# Tuning the density of Re3N (P-6m2) by biaxial strain in the (11-20) plane

Calculations with PBEsol, carried out in VASP, are used to find the biaxial strain in the (11-20) plane that brings the density of Re3N (P-6m2) to 19.107 g/cm³, within 0.040 g/cm³. The data cover the settings 0, +1, +2 and +3 % and no others.

The search begins at +1 %, with a result of 19.359 g/cm³.

Given that stretching a crystal usually lowers its density, and that the present result is too high, the search continues with +2 %. The value there is 19.109 g/cm³.

With that, the result lies within the tolerance, and the search stops after two runs.